Which of 10 crystals that contain mercury has a volume per atom of 24.767 Å³, within 0.500 Å³? The volume per atom is calculated with PBEsol in Quantum ESPRESSO 7.5, one candidate at a time. For all candidates the mean atomic mass is known beforehand:

| candidate | structure | mean atomic mass (u) |
|---|---|---|
| InHgSnO4 | Pmc2_1 | 71.2 |
| BeHgS2 | R3m | 68.4 |
| Cd3HgTe2Se2 | P3m1 | 118.9 |
| CdHgS2 | Cm | 94.3 |
| Sr2HgPdO4 | P4/mmm | 68.3 |
| HgPbSeS | P3m1 | 129.7 |
| CdHg7Te2S6 | P3m1 | 122.8 |
| Cd3Hg3Se2S4 | Cm | 102.1 |
| CdHgTeSe | P4/mmm | 129.9 |
| CdHg3Se4 | R3m | 128.8 |

Earlier results for crystals that contain mercury show that those with a higher mean atomic mass mostly have a larger volume per atom. This guides the choice.

Calculated first, Cd3HgTe2Se2 gives 31.393 Å³. This is above the target. A candidate with a lower mean atomic mass should help, and CdHgS2 has one, at 94.3 u. Its result is 25.139 Å³. CdHgS2 gives 25.139 Å³, which meets the target.